The longitudinal speed of sound of ZnHg2Te3 (Imm2) as a function of the share of Te replaced by S

This part of the report searches for the share of Te replaced by S that gives ZnHg2Te3 (Imm2) a longitudinal speed of sound of 3.044 km/s, within 0.040 km/s, based on calculations with PBE in the unnamed plane-wave code. Only the settings 0, 33.3, 66.7 and 100 % were available for the runs.

The first run, at 100 %, gives 3.599 km/s. Run one used an end setting and came out too high. That leaves settings on one side only. Next is 66.7 %, which gives 3.289 km/s. According to a straight line through the last two points, the target lies at about 40 %. The nearest setting that can be used is 33.3 %, which gives 3.053 km/s. That is within the tolerance, so this run concluded the search.